Which of 10 crystals of space group Cmcm has a bulk modulus of 79.0 GPa, within 3.0 GPa? The bulk modulus is calculated with PET-MAD-S 1.6 in UPET 0.3.1, one candidate at a time.

For each candidate, the mean nearest-neighbour distance is known from earlier work. The table collects these results.

```
candidate  mean nearest-neighbour distance (Å)
Si                                       2.350
CsLaZnTe3                                2.967
GaSb                                     2.759
BaSO4                                    1.687
Zr2HfCN2                                 2.276
Cd2SnF6                                  2.367
BaAsF                                    2.599
RbPbI3                                   3.324
TlGeI3                                   3.107
RbY2CuS4                                 2.600
```

In earlier results for crystals of space group Cmcm, the mean nearest-neighbour distance and the bulk modulus mostly move in opposite directions. A larger mean nearest-neighbour distance thus points to a lower bulk modulus. This guides the choice. The first candidate is BaAsF. Its bulk modulus comes out at 45.4 GPa. Since the result is too low, Si comes next. Its mean nearest-neighbour distance of 2.350 Å is smaller. The calculation gives 78.2 GPa. This meets the target of 79.0 GPa, so the search ends here.